Calculations with PBEsol in VASP were run to find the pressure that brings the density of states near the Fermi level of Cu3SbS4 (I-42m) to 0.201 states/eV per atom, within 0.005 states/eV per atom. For this search, the permitted settings are 0, 4, 8 and 12 GPa and no others.

The first run, at 0 GPa, gives 0.249 states/eV per atom. Because the opening run already used the outermost setting and came out too high, the search could move in one direction only. The next run used 8 GPa, with the result 0.167 states/eV per atom. From a linear estimate through the last two runs, the target lies at about 4.7 GPa. The closest setting, 4 GPa, gives 0.202 states/eV per atom. With this, the search is complete after three runs.